**Looking through crystals of space group Pm-3m for the right product of resistivity and mean free path**

We have 10 crystals of space group Pm-3m and want one whose product of resistivity and mean free path is 21.2 ×10⁻¹⁶ Ω m², give or take 0.4 ×10⁻¹⁶ Ω m². The product of resistivity and mean free path is calculated with VASP at the PBE level, one crystal at a time.

Earlier calculations provide the following values of the volume per atom for the candidates.

| candidate | volume per atom (Å³) |
|---|---|
| La3PbC | 28.81 |
| MgNi3Si | 15.16 |
| Sc3TlB | 20.65 |
| MgCo3C | 10.73 |
| CdNi3C | 11.56 |
| LuRh3B | 14.55 |
| ScRh3B | 13.98 |
| Mg3CdN | 16.67 |
| Sc3InB | 20.64 |
| YSc3N | 20.05 |

We can use earlier results for crystals of space group Pm-3m here: those with a larger volume per atom mostly have a larger product of resistivity and mean free path, so this guides the choice.

1. We start with CdNi3C, whose product of resistivity and mean free path comes out as 12.1 ×10⁻¹⁶ Ω m².
2. That is too low, so we pick a crystal with a larger volume per atom: Sc3TlB, whose volume per atom is 20.65 Å³. It gives 17.9 ×10⁻¹⁶ Ω m².
3. Too low. Following the rule of thumb, we move to a larger volume per atom and try La3PbC (28.81 Å³), which gives 25.9 ×10⁻¹⁶ Ω m².

It is worth pausing to see why we stop here. The guiding rule, together with what we have calculated, tells us that volume per atom ought to lie between 20.65 Å³ and 28.81 Å³. When we check the remaining candidates, none of them does. The best result we obtained was for Sc3TlB, at 17.9 ×10⁻¹⁶ Ω m², after three runs in all.